Using PBE+D3(BJ) in VASP, the biaxial strain in the (001) plane was adjusted from run to run to bring the volume per atom of Br2Cl3F3 (Cm) to 23.75 Å³, within 0.03 Å³. The available settings are limited to 0, +0.75, +1.5 and +2.25 %.

At 0 %, the starting point, the result is 23.30 Å³. It is known that stretching a crystal usually gives it more volume. As the value at this point was too low, +1.5 % was chosen next and returned 23.76 Å³. The value is accepted, being within the tolerance, and the search ends.